Which of these 14 crystals of space group Cmcm has a formation energy of -0.49 eV/atom, within 0.10 eV/atom? Each candidate is calculated in turn, with r2SCAN in the unnamed plane-wave code.

The table gives the mean atomic mass, known for all candidates.

```
candidate	mean atomic mass (u)
CaTeO4	38.61
CaSO4	22.69
CaSeO4	30.51
La2PbO4	78.43
MgTi2O5	25.00
SrRuO3	47.34
MgSnO3	38.20
HfCo2SiGe	79.41
NiP	44.83
NiPbO2	74.47
ScZnPd	72.25
MgAu2P	112.30
Al3NiCuIr	65.90
CaNiO2	32.69
```

Among crystals of space group Cmcm, earlier results link the two properties. When the mean atomic mass is higher, the formation energy is mostly higher. The choice follows this.

Start with MgAu2P. Result: -0.23 eV/atom. The result is above the target. So the next pick is HfCo2SiGe, with a lower mean atomic mass of 79.41 u. It gives -0.52 eV/atom. This crystal matches the target -0.49 eV/atom. The search stops after two runs.